## Screening crystals of four elements by band gap

Here we search 12 crystals of four elements for a band gap of 0.9 eV, to within 0.1 eV. Each candidate is calculated in turn with PBEsol, using Quantum ESPRESSO. The table below shows each candidate's formation energy, as found in earlier calculations.

| candidate | structure | formation energy (eV/atom) |
|---|---|---|
| AlGaBi2O6 | R3 | -1.86 |
| MgZnCdO3 | C2/m | -1.68 |
| MgTaNbO6 | P-42_1m | -2.86 |
| YAl2InO6 | Cm | -2.81 |
| Ta2Mo2CN3 | C2/m | -0.78 |
| AlGa3SbP3 | R3m | -0.31 |
| Ti2SiPbO6 | P4/mmm | -2.12 |
| Hf2CoNi3Si4 | C222 | -0.81 |
| ScZn2Al3O8 | Cm | -2.55 |
| InBSbN | P3m1 | 0.11 |
| La3Fe4Ir4B6 | Fmm2 | -0.52 |
| Sc2Zn2CdPt | Amm2 | -0.55 |

The choice is guided by a trend seen earlier for crystals of four elements: those with a higher formation energy tend to have a smaller band gap. Candidate one is InBSbN, and it gives 0.0 eV. Too low, so the next pick has a lower formation energy. That is Sc2Zn2CdPt, at -0.55 eV/atom, and it comes out at 0.0 eV. That is too low, so a crystal with a lower formation energy is next: MgZnCdO3, whose formation energy is -1.68 eV/atom. It gives 0.9 eV. This crystal meets the target, so the search is done.